## Which of the crystals that contain sodium has the wanted density

Among 12 crystals that contain sodium, I looked for one with a density of 4.63 g/cm³ to within 0.10 g/cm³, running PBE in SIESTA 5.4.2 on one candidate after the other. The table below gives the known mean atomic mass of each candidate.

```json
[
  {"candidate": "NaYSe2", "structure": "R-3m", "mean atomic mass (u)": 67.5},
  {"candidate": "KNa2Au3Sb2", "structure": "R3m", "mean atomic mass (u)": 114.9},
  {"candidate": "Na2O", "structure": "Pn-3m", "mean atomic mass (u)": 20.7},
  {"candidate": "NaCuH2S2", "structure": "Pccm", "mean atomic mass (u)": 25.4},
  {"candidate": "Na2BrCl", "structure": "R-3m", "mean atomic mass (u)": 40.3},
  {"candidate": "Na4VSbAs4", "structure": "I222", "mean atomic mass (u)": 56.4},
  {"candidate": "NaZr2BiO6", "structure": "P4/mmm", "mean atomic mass (u)": 51.0},
  {"candidate": "Cs2NaGaF6", "structure": "Fm-3m", "mean atomic mass (u)": 47.3},
  {"candidate": "NaCa2LiSi2H2O8", "structure": "P1", "mean atomic mass (u)": 18.5},
  {"candidate": "NaTaO3", "structure": "R-3", "mean atomic mass (u)": 50.4},
  {"candidate": "NaZn2CuH6", "structure": "Fm-3m", "mean atomic mass (u)": 22.3},
  {"candidate": "NaSn2", "structure": "Fd-3m", "mean atomic mass (u)": 86.8}
]
```

Among crystals that contain sodium, a higher mean atomic mass has mostly gone with a higher density in earlier results, so the next candidate is chosen accordingly. First up is NaCa2LiSi2H2O8. Its density comes out at 2.67 g/cm³. That is too low, so the next pick has a higher mean atomic mass: NaZr2BiO6, with 51.0 u. It gives 5.98 g/cm³. Drawing a straight line through the last two results gives a mean atomic mass of roughly 37.7 u. The closest remaining match is Na2BrCl at 40.3 u, with a result of 2.64 g/cm³. A linear estimate from the last two points places the target near a mean atomic mass of 46.7 u. The nearest candidate left is Cs2NaGaF6 (47.3 u), which gives 4.57 g/cm³. That is within the tolerance, so this crystal is the one being looked for.